Search among 10 films with (11-20) faces for one with an ionisation energy of 5.188 eV, with a tolerance of 0.060 eV. The ionisation energy of each candidate is calculated in turn, with PBE in VASP. Earlier calculations already give the band gap of every candidate, listed below.

```
candidate             crystal structure                    film  band gap (eV)
ZnCdBrN(11-20)                      R3m                   5.2 Å           0.62
SiGe3(11-20)                       P3m1        10.0 Å, H-capped           1.12
Ga5In10As11N4(11-20)                  –  11 Å, N at the surface           0.16
CsLaNF(11-20)                       R3m                   7.7 Å           0.72
In5As2P3(11-20)                     R3m                   6.4 Å           0.66
Al3Ga2As5(11-20)                    R3m                   8.1 Å           1.10
Y4CdAs4S(11-20)                     R3m                   6.8 Å           0.76
ZnCdTeSe(11-20)                     R3m                   4.4 Å           2.04
MgO(11-20)                     P6_3/mmc                   7.0 Å           2.98
LaTiTaO6(11-20)                    P312                   5.3 Å           3.09
```

Earlier results for films with (11-20) faces show that those with a larger band gap mostly have a higher ionisation energy. This guides the choice among the candidates.

A first calculation on Ga5In10As11N4(11-20) returns 4.740 eV. Below target, so the next pick is ZnCdBrN(11-20), whose band gap, 0.62 eV, is larger. Result: 4.974 eV. The linear estimate from the last two results is a band gap of about 1.04 eV. Of the crystals left, Al3Ga2As5(11-20), at 1.10 eV, is nearest, and it gives 5.194 eV. Found it. This crystal meets the tolerance after three runs.